At which pressure does the density of Ta (bcc) reach 17.041 g/cm³, within 0.070 g/cm³? Calculations with PET-OMAD-S in UPET are used to find out. No setting other than 0, 4, 8, 12 and 16 GPa is available for a run.

Run one is made at 12 GPa and gives 18.078 g/cm³.

The current result is too high, and pressure raises the density. This points to 4 GPa as the next setting. The run there gives 17.384 g/cm³.

A linear estimate from the last two results puts the target near 0.0 GPa. The closest setting available, 0 GPa, gives 17.010 g/cm³.

With the target at 17.041 g/cm³, the result falls within the tolerance. The search therefore stops.

The following table summarises each run in turn, from first to last.

| pressure (GPa) | density (g/cm³) |
|---|---|
| 12 | 18.078 |
| 4 | 17.384 |
| 0 | 17.010 |